### Tuning the maximum zone-centre phonon frequency without LO shift of MgGeN2 (R3m) by pressure

I now ask what pressure brings the maximum zone-centre phonon frequency without LO shift of MgGeN2 (R3m) to 885.0 cm⁻¹, allowing a tolerance of 3.0 cm⁻¹. To find out, I carried out a series of PBEsol calculations in VASP. The available data are limited to the settings 0, 5, 10 and 15 GPa.

I started the search at 10 GPa, where the value comes out as 864.0 cm⁻¹.

As the value is too low and its dependence on the setting is not yet known, I made a second run at 0 GPa. It gives 820.2 cm⁻¹.

On a linear estimate from the last two runs, the target lies at about 14.8 GPa. The next run was therefore at 15 GPa, which is as close as the settings allow, and it gives 883.2 cm⁻¹.

This lies within the tolerance of the target, so I end the search here, after three runs.

For reference, I collect every run from this section in the following table, in the order in which they were carried out.

```
pressure (GPa)  max. phonon at Γ, no LO shift (cm⁻¹)
10                                             864.0
0                                              820.2
15                                             883.2
```